# Screening of crystals that contain antimony for a chosen Young's modulus

The question here is which of 11 crystals that contain antimony has a Young's modulus of 96 GPa, within 2 GPa. I calculated the Young's modulus for one candidate at a time with PET-MAD-S 1.6 in UPET. The volume per atom of each candidate is known from earlier calculations and is listed in the following table.

| candidate | structure | volume per atom (Å³) |
|---|---|---|
| GaIn5Sb3As3 | Pm | 30.58 |
| CdSnBiSb | I2_12_12_1 | 36.46 |
| Ga6Sb4AsP | Cm | 26.22 |
| Zr2Rh2BiSb | R3m | 21.33 |
| In3Sb2As | Imm2 | 32.63 |
| MgGeSbAs | P-4 | 27.87 |
| InBSbAs | P3m1 | 22.97 |
| In7Sb6As | R3m | 33.98 |
| Al2In6SbAsP6 | Cm | 25.61 |
| Al3In3Sb4P2 | P3m1 | 28.96 |
| Ag3SbTe4 | C2/m | 27.18 |

In earlier results for crystals that contain antimony, those with a larger volume per atom mostly had a lower Young's modulus. I relied on this when choosing the next candidate.

A first calculation for MgGeSbAs gave 56 GPa. This is too low, so I turned to a crystal with a smaller volume per atom: Zr2Rh2BiSb, whose volume per atom is 21.33 Å³. It gave 141 GPa. A straight line through the last two results put the target at a volume per atom of about 24.79 Å³. Of the remaining candidates, Al2In6SbAsP6 came nearest (25.61 Å³) and gave 81 GPa. From the last two results, a linear estimate pointed to a volume per atom of about 24.54 Å³. Among the remaining candidates, InBSbAs was closest, with 22.97 Å³, and its result was 99 GPa. The results and the search rule place the wanted crystal at a volume per atom between 22.97 Å³ and 25.61 Å³. Because no untried candidate lies in that range, the search ends here after four runs. Of the crystals computed, InBSbAs came nearest, at 99 GPa.